**Tuning the transverse strain of Ba2ZrSnO6 (P4/mmm) by strain along [110] under uniaxial stress**

The question is which strain along [110] under uniaxial stress brings the transverse strain of Ba2ZrSnO6 (P4/mmm) to 0.480 %, with a tolerance of 0.050 %. It is answered with MACE-MPA-0 calculations in MACE 0.3.16. Results can be obtained for -2, -1, +1 and +2 %, and for no setting in between or beyond.

The first run, at −1 %, gives 0.243 %.

The value so far is too low. Since a crystal that is stretched in one direction usually shrinks across it, the next setting is −2 %, which gives 0.496 %.

The result lies close enough to the target of 0.480 %, so no further run is needed.